# Candidates among crystals that contain cobalt for a wanted Fermi velocity

The target was a Fermi velocity of 5.287 ×10⁵ m/s, within 0.080 ×10⁵ m/s. The candidates were 10 crystals that contain cobalt. I calculated one at a time, with PBEsol in Quantum ESPRESSO 7.5. These are the known mean atomic masses of the candidates:

```
candidate     structure  mean atomic mass (u)
AlCoNiCu          F-43m                    52
CoW              P4/mmm                   121
CoCuAg             Imm2                    77
MnCo             P4/mmm                    57
ZnCoO2             R-3m                    39
Co3Pd              R-3m                    71
CoNi2Ru           P-6m2                    69
MnCoNi2            P3m1                    58
CoIrRu             I4mm                   117
V2Co       antifluorite                    54
```

I chose by mean atomic mass. In earlier results for crystals that contain cobalt, crystals with a higher mean atomic mass mostly have a higher Fermi velocity.

AlCoNiCu came first, with a result of 2.250 ×10⁵ m/s. The value was too low, so the next candidate needed a higher mean atomic mass. CoW has 121 u. Its result was 5.257 ×10⁵ m/s. This one fits, so I stopped here.